Calculations with PBE in VASP show at which biaxial strain in the (0001) plane the mean nearest-neighbour distance of Si3Sn (P3m1) comes to 2.4286 Å, within 0.0020 Å. Only the settings -1.6, -0.8, 0, +0.8 and +1.6 % are available for runs.

A first run at 0 % gives 2.4363 Å. The value so far is too high. It is known that stretching a crystal usually moves its atoms apart. The next run therefore used −0.8 % and gave 2.4283 Å. This matches the target within the tolerance, so the search ends after two runs. An interpolation between the runs gives about −0.770 % for exactly 2.4286 Å.